### Searching crystals that contain sulfur for a wanted effective hole mass

To find which of 8 crystals that contain sulfur comes within 0.020 mₑ of an effective hole mass of 0.173 mₑ, I ran PBEsol in VASP for one candidate at a time.

Previous calculations provide the minimum direct gap for all candidates, as follows:

```
candidate	structure	minimum direct gap (eV)
Cd3Se2S	Cmc2_1	0.708
Zn2CdS3	I-4m2	1.557
K2SI3Br3	R3m	0.890
KLaS2	R-3m	2.760
BeCd2Te2S	I-4m2	0.932
ZnIn4P4S	R3m	0.517
Cu8SeSO2	F-43m	1.179
Li3TaS4	P-43m	3.451
```

Among crystals that contain sulfur, a larger minimum direct gap has mostly gone with a larger effective hole mass in earlier results. That guided the choice here.

K2SI3Br3 comes first. The calculation gives 0.777 mₑ. Too high. I moved to a smaller minimum direct gap with ZnIn4P4S (0.517 eV), which gives 0.160 mₑ. This is the crystal I was looking for, so the search ends here.